### Finding the pressure that gives TiO2 (P6_3/mmc) a chosen density

The question is which pressure brings the density of TiO2 (P6_3/mmc) to 1.963 g/cm³, within 0.007 g/cm³. Runs with PBEsol in VASP 6.6.1 are used to find it. Runs could be carried out at 0, 2, 4, 6 and 8 GPa and at no other setting.

The search begins at 0 GPa, which gives 1.827 g/cm³. The value obtained so far was too low. It is known that pressure raises the density. The next run therefore used 2 GPa, on the side this points to. It gave 1.864 g/cm³. The last two runs suggest, by a linear estimate, a setting of about 7.4 GPa. The closest available one is 8 GPa. It gives 1.964 g/cm³. The target was 1.963 g/cm³, and this result lies within the tolerance. The search therefore ends.